At which pressure does the mean nearest-neighbour distance of Y2BrNF2 (P-6m2) reach 2.343 Å, within 0.001 Å? Calculations with LDA in SIESTA answer this question. Only the following settings are available for the runs: 0, 1.5, 3 and 4.5 GPa.

The search begins at 0 GPa, which gives 2.353 Å. Because pressure usually brings the atoms closer together, a value that is too high calls for a move toward 1.5 GPa. The run there gives 2.343 Å. Since the result falls within the tolerance of the target, the search ends.